This entry determines the pressure at which Cs2PbF6 (Fm-3m) attains an effective electron mass of 1.15 mₑ, within a tolerance of 0.01 mₑ. The calculations use r2SCAN and were run in VASP. The available settings are restricted to 0, 0.5, 1 and 2 GPa, and no intermediate values can be computed.

The first run, at 0.5 GPa, gives 1.12 mₑ. The result lies below the target. To establish which way to move, a second run is made at 2 GPa, yielding 1.03 mₑ. On a linear estimate from the preceding two runs, the target should be met near 0.00 GPa. The next run is at 0 GPa, the nearest setting available, and gives 1.16 mₑ. This value lies within the tolerance, so no further runs are needed.

A complete list of the runs, arranged in the order in which they were made, is given below.

| pressure (GPa) | electron mass (mₑ) |
|---|---|
| 0.5 | 1.12 |
| 2 | 1.03 |
| 0 | 1.16 |